The question addressed here was at which biaxial strain in the (100) plane the density of MoTeSe (Cm) would equal 7.67 g/cm³ to within 0.01 g/cm³. It was answered with LDA calculations in CP2K 2026.2. The grid of settings comprised -1.5, -1, -0.5 and 0 % only.

At 0 %, the initial calculation yielded 7.51 g/cm³.
Because stretching a crystal usually lowers its density, and the result up to that point was too low, -1 % was chosen next. It gave 7.61 g/cm³.
According to a linear estimate based on the last two runs, the target lay at about -1.60 %. The next run was therefore made at -1.5 %, giving 7.67 g/cm³.
This lay close enough to the target of 7.67 g/cm³, and the search stopped after three runs.